Ba2SrO3 (Cmcm): pressure needed for a given lattice parameter c

Goal: find the pressure at which the lattice parameter c of Ba2SrO3 (Cmcm) reaches 6.4270 Å, within 0.0060 Å. Calculated with TM in VASP 6.6.1. Settings are limited to 0, 1.5, 3, 4.5 and 6 GPa. Other values cannot be run.

Initial setting 0 GPa. Got 6.4594 Å.

So far the value is too high. We know that pressure usually shortens the lattice parameters. That points to 3 GPa, which gives 6.3928 Å.

By a straight line through the last two points, the target lies at about 1.5 GPa. The run at 1.5 GPa, the closest setting available, gives 6.4246 Å.

This meets the target of 6.4270 Å. Done after three runs.